### Picking a crystal by mean nearest-neighbour distance from crystals of space group I4_1md that contain oxygen

Among 14 crystals of space group I4_1md that contain oxygen, I want the one whose mean nearest-neighbour distance comes to 1.9141 Å within 0.0100 Å. The mean nearest-neighbour distance is calculated with PBE in VASP 6.6.1, candidate by candidate.

The mean atomic mass is already known for every candidate:

\begin{tabular}{lr}
\hline
candidate & mean atomic mass (u) \\
\hline
NaBiSO & 70.01 \\
VCrO4 & 27.82 \\
TaVO4 & 49.31 \\
NbNO & 40.97 \\
FeSbO4 & 40.27 \\
TaAlO4 & 45.32 \\
ZrTiO4 & 33.85 \\
TiGeO4 & 30.75 \\
YTaO4 & 55.64 \\
SiPbO4 & 49.88 \\
ZrHfO4 & 55.62 \\
ScTaO4 & 48.32 \\
SiGeO4 & 27.45 \\
NbCrO4 & 34.82 \\
\hline
\end{tabular}

In earlier results for crystals of space group I4_1md that contain oxygen, mean atomic masses and mean nearest-neighbour distances mostly rise together, a higher mean atomic mass with a larger mean nearest-neighbour distance. That guides which candidate I try. I start with SiGeO4: 1.8010 Å. Too low, so next a crystal with a higher mean atomic mass: NbCrO4, at 34.82 u. It gives 1.9457 Å. Drawing a straight line through the last two points, I expect the target near a mean atomic mass of 33.21 u. I take ZrTiO4 (33.85 u) and get 1.9831 Å. The result for ZrTiO4 moved away from the target, against the rule of thumb, so mean atomic mass is not all that counts. I carry on. Since the value is too high, I pick VCrO4, whose mean atomic mass is lower at 27.82 u. Result: 1.8737 Å. The linear estimate from the last two results is a mean atomic mass of roughly 30.05 u. The closest remaining candidate is TiGeO4, at 30.75 u. Result: 1.9180 Å. That is the one. I stop here.